### Searching among films with (0001) faces for a crystal with a chosen surface energy

Target for this search: a surface energy of 1.991 J/m², within 0.100 J/m², among 10 films with (0001) faces. Candidates are calculated in turn with PET-OMat-S+D3(BJ) in UPET. Listed here is mean nearest-neighbour distance for the candidates, as found in earlier calculations.

```
candidate	crystal structure	film	mean nearest-neighbour distance (Å)
Rh2O3(0001)	R-3c	4.7 Å	1.9337
Gd2O3(0001)	P-3m1	17.5 Å	2.3136
B6As(0001)	R-3m	7.9 Å	1.7449
LaCl3(0001)	P6_3/m	6.6 Å	2.7907
Al2O3(0001)	R-3c	10.9 Å	1.8107
Ge3N4(0001)	P6_3/m	4.7 Å	1.7978
Lu2O3(0001)	P-3m1	11.5 Å	2.2109
CaMg2Bi2(0001)	P-3m1	15.2 Å	2.9432
Si3N4(0001)	P6_3/m	4.4 Å	1.6728
Sc2O3(0001)	R-3c	9.6 Å	2.0318
```

For films with (0001) faces, earlier results indicate that surface energy mostly falls where mean nearest-neighbour distance is larger. The search uses this to pick candidates.

The first candidate is Lu2O3(0001), with a surface energy of 1.087 J/m².

Since the result is too low, Ge3N4(0001) is chosen next for its smaller mean nearest-neighbour distance of 1.7978 Å, and it gives 2.280 J/m².

Joining the last two results by a straight line gives a mean nearest-neighbour distance of about 1.8979 Å. Rh2O3(0001), with 1.9337 Å, is nearest among those left and yields 1.361 J/m².

From the last two results, a straight line points to a mean nearest-neighbour distance of about 1.8405 Å. Closest to that is Al2O3(0001), with 1.8107 Å, which gives 2.042 J/m².

The search is complete after four runs, since this crystal meets the target.